Runs with PET-MAD-S 1.6 in UPET are made on 15 crystals of two elements, one candidate at a time, to find one with a maximum zone-centre phonon frequency without LO shift of 161 cm⁻¹ to within 10 cm⁻¹.

Earlier calculations give the following values of mean nearest-neighbour distance for the candidates.

| candidate | structure | mean nearest-neighbour distance (Å) |
|---|---|---|
| MgPd | CsCl type | 2.7317 |
| SiC | rock salt | 2.0170 |
| LiAu4 | R-3m | 2.7597 |
| TiSi | Pnma | 2.4724 |
| AlW7 | P2/m | 2.7151 |
| Pt4Ru | I4/mmm | 2.7171 |
| Ru2B3 | P6_3/mmc | 2.0507 |
| CuS | P4_2/mmc | 2.2801 |
| HgPb | WC type | 3.3245 |
| Ge7Pb | Pmm2 | 2.5034 |
| SiGe | P6_3mc | 2.3952 |
| TiZn | CsCl type | 2.7098 |
| AgSb | WC type | 2.9810 |
| GaSn | NiAs type | 2.9130 |
| Ge3Sb5 | P4mm | 2.6617 |

Among crystals of two elements, a larger mean nearest-neighbour distance has mostly gone with a lower maximum zone-centre phonon frequency without LO shift in earlier results. The search uses this as a guide.

The calculation for Ge3Sb5, the first candidate, gives 187 cm⁻¹.

Above target, hence a candidate with a larger mean nearest-neighbour distance: AlW7, with 2.7151 Å, giving 325 cm⁻¹.

AlW7 went the wrong way, contrary to the rule of thumb. Clearly mean nearest-neighbour distance does not settle the matter on its own, and we carry on. As the result is above the target, the next candidate should have a larger mean nearest-neighbour distance. AgSb, at 2.9810 Å, comes out at 127 cm⁻¹.

By a linear estimate the target sits at a mean nearest-neighbour distance of about 2.9353 Å, so the next candidate is GaSn, with 2.9130 Å, the nearest of those left. Result: 159 cm⁻¹.

This crystal meets the target of 161 cm⁻¹, so no further candidates need checking.